This section searches 9 crystals that contain niobium for one whose Debye temperature is 610 K, within 10 K. Each candidate is calculated in turn with PBEsol in the unnamed code. Earlier calculations give the following mean nearest-neighbour distance for each of the candidates.

```
candidate,structure,mean nearest-neighbour distance (Å)
Zr3NbO8,Pmmm,2.17
Nb8In,I4/mmm,2.81
Hf2NbC2N,P3m1,2.24
Nb2VC3,P-3m1,2.16
Ta2Nb3,R-3m,2.80
NbW2Si6,Fmmm,2.62
TaNb4Mo5,P4/mmm,2.77
ScNbO4,P2/c,1.94
Nb2W3,I4/mmm,2.75
```

Since earlier results for crystals that contain niobium show that those with a larger mean nearest-neighbour distance mostly have a lower Debye temperature, the mean nearest-neighbour distance of each candidate offered a guide to where its Debye temperature would lie.

The search starts with Nb2W3, which gives a Debye temperature of 350 K.

This is too low, so a crystal with a smaller mean nearest-neighbour distance is next: Hf2NbC2N, whose mean nearest-neighbour distance is 2.24 Å. It gives 591 K.

According to a straight line through the last two results, a mean nearest-neighbour distance of about 2.20 Å should meet the target. The closest of the remaining crystals is Zr3NbO8, with 2.17 Å, which gives 613 K.

The search ends here, as this crystal is the one that was looked for.